Goal: find the biaxial strain in the (0001) plane that gives GaN (wurtzite) a maximum zone-centre phonon frequency without LO shift of 715.8 cm⁻¹, to within 1.0 cm⁻¹. Each run is an r2SCAN+D3(BJ)-ATM calculation in the unnamed code. The search is limited to -1.5, -0.75, 0, +0.75 and +1.5 %. Runs at other settings are not possible.

At 0 %, the first run gives 702.4 cm⁻¹. That is too low. We need a second point to see the trend and choose -1.5 %. The result is 716.1 cm⁻¹.

The value is close enough. The search ends after two runs. For exactly 715.8 cm⁻¹, interpolation gives about -1.467 %.